The task is to find which of 10 crystals of space group P2/m has a mean nearest-neighbour distance of 2.811 Å, within 0.030 Å. The mean nearest-neighbour distance is calculated for one candidate at a time, with PBE in VASP. The candidates and their known mean atomic mass are listed below.

```
candidate   mean atomic mass (u)
HfCr2AlN4                     46
Zn3Pt4Ge3                    119
TiIrMo2O8                     47
ZrHfNb2Se8                    91
Li2ScTaSe4                    69
MgZnSi2O6                     24
Au3PdSn4                     147
NiIr2RuSi8                    64
ScAlCu2O4                     33
HfWMo2N4                      76
```

Within crystals of space group P2/m, the mean nearest-neighbour distance is mostly larger where the mean atomic mass is higher. This rule from earlier results directs the search.

1. The search starts with HfCr2AlN4. The result is 2.101 Å.
2. This result is too low. A crystal with a higher mean atomic mass is therefore next. This is Zn3Pt4Ge3, with a mean atomic mass of 119 u. It gives 2.552 Å.
3. The target is higher than this. A higher mean atomic mass is needed. Au3PdSn4, with 147 u, yields 2.821 Å.

The target of 2.811 Å is reached within the tolerance. This crystal is the answer, found after three runs.